Setting pressure so that Sc2Ge2Te5 (P-3m1) has the wanted lattice parameter a

Question: at which pressure does the lattice parameter a of Sc2Ge2Te5 (P-3m1) reach 3.9750 Å, within 0.0100 Å? Answered with rev-vdW-DF2 calculations in Quantum ESPRESSO. Only the settings 0, 2, 4, 6 and 8 GPa are open for runs.

At 0 GPa the calculation gives 4.1683 Å. Current value: too high. It is known that pressure usually shortens the lattice parameters. This points to 4 GPa as the next setting, and it gives 4.0609 Å. From a linear estimate, the target lies at about 7.2 GPa. Running the nearest setting, 8 GPa: 3.9774 Å. This meets the target within the tolerance, and no further runs are needed.